Choosing the strain along [010] under uniaxial stress for a target Fermi velocity in Fe3Co (Cmmm)

For Fe3Co (Cmmm), we search for the strain along [010] under uniaxial stress that gives a Fermi velocity of 3.120 ×10⁵ m/s, with a tolerance of 0.005 ×10⁵ m/s. The calculations use LDA in SIESTA. Before running these calculations, we relaxed all structures with PBE. Runs can only be done at the following settings: -3, -1.5, 0, +1.5 and +3 %.

The first setting is 0 %, which gives 3.183 ×10⁵ m/s. That is too high. One run does not tell us which way to go, so we make a second run at +1.5 %, which gives 3.199 ×10⁵ m/s. That step went in the wrong direction. Going to the other side, at −1.5 %, we get 3.151 ×10⁵ m/s. The linear estimate from the last two runs is about −3.4 %. At −3 %, the nearest available setting, we get 3.122 ×10⁵ m/s. That falls within the tolerance, so the search is finished.

The table below lists every run described above, in the order in which it was made.

| strain (%) | mean Fermi velocity (×10⁵ m/s) |
|---|---|
| 0 | 3.183 |
| 1.5 | 3.199 |
| −1.5 | 3.151 |
| −3 | 3.122 |